### Tuning the pressure of Os (Pm-3m) through the volume per atom

Here is our question. At which volume per atom does the pressure of Os (Pm-3m) reach -25 GPa, within 2 GPa? We answer it with PBEsol calculations in the unnamed code. Keep in mind that only a few settings are available. They are 15.56, 16.209, 16.857 and 18.154 Å³.

First we try 15.56 Å³. We obtain 14 GPa. The current value is too high. Here the physics helps, since a smaller volume means a higher pressure. The next setting is therefore 16.857 Å³. It gives -10 GPa. A linear estimate from the last two runs points to about 17.67 Å³. We cannot use that exact value. The closest setting is 18.154 Å³, and it gives -25 GPa. That is what we wanted. The target of -25 GPa is reached within the tolerance, and the search ends after three runs.